## Search over strain along [010] under uniaxial stress for a target volume per atom in Zn4SiGe3N8 (P1)

The target is a volume per atom of 11.51 Å³ for Zn4SiGe3N8 (P1), within 0.01 Å³. To find the strain along [010] under uniaxial stress that gives it, runs with r2SCAN in the unnamed code were made. For this search, the permitted settings are -2.4, -1.2, 0, +1.2 and +2.4 % and no others.

At +2.4 %, the first run gives 11.79 Å³. Because stretching a crystal usually gives it more volume, a value that is too high calls for a move toward +1.2 %. The run there gives 11.72 Å³. The last two runs, joined by a straight line, point to about -2.4 %. Taking the nearest setting, -2.4 %, gives 11.51 Å³. The target of 11.51 Å³ is met within the tolerance, and no further runs are needed.